Which of the crystals that contain chlorine has the band gap we want

Among 10 crystals that contain chlorine, I searched for one with a band gap of 5.4 eV, within 0.2 eV. The calculations used r2SCAN+D3(BJ) in VASP, one candidate per run.

Earlier calculations give the formation energy of each candidate. Here they are:

\begin{tabular}{lrr}
\hline
candidate & structure & formation energy (eV/atom) \\
\hline
ScCl3 & R-3 & -2.48 \\
Y2Bi2AsCl & P3m1 & -0.83 \\
CsCl & rock salt & -2.29 \\
PdH12C12N2Cl4 & P-1 & -0.24 \\
Cd3Br4Cl2 & P-1 & -1.28 \\
AgBiPCl & R3m & -0.29 \\
LiCl & zinc blende & -2.13 \\
Zn2PCl & P3m1 & -0.55 \\
TiBr2Cl2 & C2 & -1.71 \\
AuBiCl4 & Cmmm & -0.74 \\
\hline
\end{tabular}

For crystals that contain chlorine, earlier results link the two properties in opposite directions. Those with a higher formation energy mostly have a smaller band gap. I picked candidates on that basis.

The search began with PdH12C12N2Cl4. That gives 1.3 eV. The result is below the target. I moved to a crystal with a lower formation energy, TiBr2Cl2 with -1.71 eV/atom. It comes out at 2.0 eV. This falls short. CsCl has a lower formation energy, -2.29 eV/atom, so I tried it next. It gives 5.5 eV. That settles it, after three runs in total.